The biaxial strain in the (010) plane at which Ni2PtRuGe4 (Pm) attains a given volume per atom

The question is at which biaxial strain in the (010) plane the volume per atom of Ni2PtRuGe4 (Pm) reaches 14.86 Å³, within 0.01 Å³. Calculations with PET-OMat-S in UPET answer it. Runs could be performed at -0.75, 0, +0.75 and +1.5 % and at no other settings.

The search starts at 0 %, which gives 14.77 Å³. It is known that stretching a crystal usually gives it more volume. As the current value is too low, the next run uses +0.75 % and gives 14.82 Å³. A straight line through the last two runs reaches the target at about +1.35 %. The nearest available setting, +1.5 %, gives 14.86 Å³. The result meets the target of 14.86 Å³ within the tolerance, so the search stops here.